**Searching crystals with the antifluorite structure for a target Fermi velocity**

The aim is to find, among 12 crystals with the antifluorite structure, one with a Fermi velocity of 11.735 ×10⁵ m/s to within 0.400 ×10⁵ m/s. I compute the Fermi velocity for one candidate at a time using WC in Elk. All structures were relaxed with PBEsol prior to the calculations reported here.

The following table lists the mean atomic mass of all candidates, which is known beforehand.

| candidate | mean atomic mass (u) |
|---|---|
| In2Pt | 141.6 |
| Fe2Ni | 56.8 |
| Al2Ni | 37.6 |
| Al2Au | 83.6 |
| Ga2Au | 112.1 |
| Ti2Co | 51.6 |
| Ga2Pt | 111.5 |
| Al2Pt | 83.0 |
| Al2Ru | 51.7 |
| Al2Cu | 39.2 |
| V2Ni | 53.5 |
| In2Au | 142.2 |

Earlier results for crystals with the antifluorite structure show that those with a higher mean atomic mass mostly have a higher Fermi velocity. I use this trend to guide the choice of the next candidate.

A first calculation for In2Pt yields 11.314 ×10⁵ m/s. The value lies below the target, so I select In2Au, with a higher mean atomic mass of 142.2 u. I find 11.582 ×10⁵ m/s. This crystal matches the target of 11.735 ×10⁵ m/s within the tolerance, so it is the one I was looking for. The search took two runs.